Target for PdPtSn8 (C222): a density of 8.904 g/cm³, within 0.007 g/cm³. I change the strain along [100] under uniaxial stress and calculate each setting with PBEsol in GPAW 26.7.0. For this, I am restricted to runs at -1, 0, +1 and +2 %.

Run 1 at 0 %: 8.882 g/cm³. Result is too low. From physics, stretching a crystal usually lowers its density. Next I ran -1 %, and it gave 8.919 g/cm³. The search ends here. 8.904 g/cm³ lies between what -1 % and 0 % give, and there is nothing available between them. Both results are outside tolerance. Closest: -1 %, 8.919 g/cm³. Linear estimate for the target: about -0.6 %.